Biaxial strain in the (11-20) plane needed to reach a target density for TaNbCN (R3m)

Sought here is the biaxial strain in the (11-20) plane that gives TaNbCN (R3m) a density of 11.3 g/cm³ within 0.1 g/cm³. The values come from PET-OMat-S in UPET. Runs are possible only at -1.5, 0, +1.5 and +3 %.

The search begins at 0 %, with a result of 11.1 g/cm³. It is known that stretching a crystal usually lowers its density. With the current value too low, that points to −1.5 %, and the run there gives 11.3 g/cm³. This falls within the tolerance, so the search for 11.3 g/cm³ ends with two runs.